## The density of TaNbN2 (P-6m2) as a function of biaxial strain in the (0001) plane

We determine the biaxial strain in the (0001) plane at which the density of TaNbN2 (P-6m2) reaches 11.22 g/cm³, within 0.04 g/cm³, using PET-MAD-S 1.6 calculations in UPET 0.3.1. Calculations are available only at -1.5, 0, +1.5 and +3 %.

The calculation at 0 %, the starting point, gives 11.79 g/cm³. It is known that stretching a crystal usually lowers its density. As the result was too high, the search moved to +1.5 % and obtained 11.49 g/cm³. The linear estimate from the last two runs places the target near +2.9 %. We run at +3 %, the closest available setting, and obtain 11.21 g/cm³. The result meets the target of 11.22 g/cm³ within the tolerance, ending the search after three runs.